The search covers 12 crystals of three elements, of which one with a transverse speed of sound of 1.45 km/s, to within 0.05 km/s, is required. Each candidate is calculated individually with PET-OMat-S in UPET 0.3.1. Earlier calculations provide the volume per atom for every candidate, as given in the following table.

```
candidate,structure,volume per atom (Å³)
Fe7Co5Ni2,P2/m,11.464
Ta3NbO8,P2/m,12.071
Na4HgSb2,R-3m,34.574
Zn2HgTe3,I-4m2,31.846
Ag2PSe,R-3m,19.316
BaNi3O4,Cmmm,14.964
Mn4Fe5Pt,P4/mmm,11.745
MnMoH,P3m1,9.611
TiTa3P4,Pm-3m,16.026
TaNb3Mo2,P-3m1,17.353
TiTaCo2,P4/mmm,13.541
Hf6AlSn,Pm-3,21.232
```

Previous results for crystals of three elements indicate that the transverse speed of sound is mostly lower where the volume per atom is larger. This relation informs the selection. The search begins with Ag2PSe, whose transverse speed of sound is calculated to be 1.58 km/s. The result lies above the target. A candidate with a larger volume per atom is therefore selected, namely Hf6AlSn, at 21.232 Å³, and its calculation yields 1.97 km/s. Against the expected tendency, Hf6AlSn lies further from the target than before. The volume per atom evidently does not determine the outcome on its own, and the search proceeds. Being too high, this value points to a crystal with a larger volume per atom. Zn2HgTe3, with 31.846 Å³, is calculated next and gives 1.72 km/s. This result is too high, so a crystal with a larger volume per atom is taken next: Na4HgSb2, with a volume per atom of 34.574 Å³. It gives 1.45 km/s. This identifies the crystal sought, and the search concludes after four runs.